Which biaxial strain in the (0001) plane gives GeBiSbTe4 (R3m) a volume per atom of 32.5 Å³, within 0.1 Å³? To find out, we ran rev-vdW-DF2 calculations in VASP at several settings. The calculations are restricted to the following settings: -2, -1, 0, +1 and +2 %.

The initial setting is 0 %, and it gives 31.9 Å³.

With the value too low, the choice of the next setting follows from the fact that stretching a crystal usually gives it more volume. Accordingly, +2 % is tried next, and it yields 32.5 Å³. Since this matches the target of 32.5 Å³ within the tolerance, no further runs are needed.